This entry finds the pressure at which the lattice parameter a of CuHgAs (P4/nmm) reaches 3.927 Å, within 0.005 Å. Calculations with PBE in the unnamed plane-wave code supply each value. Only the settings 0, 1.5, 3 and 6 GPa are available for this search.

Starting at 3 GPa, the calculation gives 3.891 Å.

So far the result is too low, and pressure usually shortens the lattice parameters. The next run therefore uses 0 GPa and yields 3.936 Å.

Since the results at 0 GPa and 3 GPa bracket the target, the search continues at 1.5 GPa, between the two. This gives 3.913 Å.

The settings 0 GPa and 1.5 GPa are neighbours, and the target of 3.927 Å lies between their results, but neither result falls within the tolerance. The closest is 0 GPa, with 3.936 Å. A straight line between the two results reaches the target at about 0.6 GPa.